### Search over share of Si replaced by Ga for a specified lattice parameter c of Si7Sn (P-4m2)

The question is at which share of Si replaced by Ga the lattice parameter c of Si7Sn (P-4m2) reaches 11.56 Å, within 0.01 Å. Calculations with MACE-MPA-0 in MACE are used to answer it. It should be recorded that runs were possible at 0, 3.57, 7.14 and 14.29 % and at no other settings.

Starting at 3.57 %, the calculation yielded 11.37 Å. As the value is too low and the direction is not yet known, a second point was calculated at 0 %. The result was 11.35 Å. The last step went in the wrong direction. The next run was made on the other side, at 7.14 %, and gave 11.39 Å. The change was in the right direction but insufficient, so the setting was moved further, to 14.29 %. It gave 11.56 Å. The target is thus met within the tolerance, and the search concludes.